At which biaxial strain in the (001) plane does the mean nearest-neighbour distance of Ru3WO8 (Pmmm) come to 1.9610 Å, within 0.0006 Å? Calculations with r2SCAN, run in VASP 6.6.1, are used to settle this. Runs are possible only at the following settings: -0.5, 0, +0.5 and +1 %.

The initial run is made at 0 % and returns 1.9536 Å.

The latest result is too low. The next setting is taken from the side indicated by the fact that stretching a crystal usually moves its atoms apart, so the search proceeds to +0.5 %, where the value is 1.9575 Å.

From the last two points, a linear estimate places the target at roughly +0.95 %. The run at +1 %, the closest setting on offer, returns 1.9613 Å.

The result is within the tolerance, so the workflow accepts it and stops the search.